The aim here is to find the strain along [001] under uniaxial stress at which Sr2ZrRuO6 (P4/mmm) attains a mean nearest-neighbour distance of 2.1417 Å, to within 0.0004 Å. The answer comes from calculations with PBEsol, run in VASP 6.6.1. Within this study, a crystal can be computed at -1.5, -1, -0.5 and 0 % only.

At -0.5 %, the starting point, the calculation returns 2.1471 Å. It is well established that stretching a crystal usually moves its atoms apart. As the current result was too high, the setting -1.5 % was the sensible next choice, and it returned 2.1415 Å. The search is complete after two runs: at -1.5 % the value is 2.1415 Å, within the tolerance.